Calculations with PBEsol in GPAW are used to find the strain along [100] under uniaxial stress at which the volume per atom of Au7Pd (Cmmm) comes to 16.92 Å³, within 0.01 Å³. For this question, results can be obtained at -3, -2, -1 and 0 % only.

A first run was made at −2 %, giving 16.87 Å³.

The value obtained so far is too low. Since stretching a crystal usually gives it more volume, the next run is made with −1 %, which gives 16.90 Å³.

Drawing a straight line through the last two results gives about −0.3 % for the target. At 0 %, the nearest setting available, 16.92 Å³ was found.

The value is accepted, since it falls within the tolerance of the target. The search ends after three runs.